Share of Sb replaced by As as a control on the lattice parameter c of InSb (I-4m2)

This section traces a search for the share of Sb replaced by As at which the lattice parameter c of InSb (I-4m2) equals 3.142 Å, within 0.010 Å, based on PET-MAD-S 1.6 calculations performed in UPET 0.3.1. No settings other than 0, 25, 50, 75 and 100 % were considered in the runs.

At 25 %, the initial run returns 3.172 Å. The value lies above the target. Since one run alone cannot show the direction, we try 75 % next and obtain 3.096 Å.

A straight line through the last two runs reaches the target at about 45 %. The nearest available setting is 50 %, which gives 3.106 Å. It is not possible to reach 3.142 Å within the tolerance with the available settings. The two neighbouring settings 25 % and 50 % give results on either side of it, the closer being 25 % at 3.172 Å. Taking a straight line between them, the target would correspond to about 36 %.

Taken together, the runs described above are shown in the table that follows, in the order they were completed.

| share replaced (%) | c (Å) |
|---|---|
| 25 | 3.172 |
| 75 | 3.096 |
| 50 | 3.106 |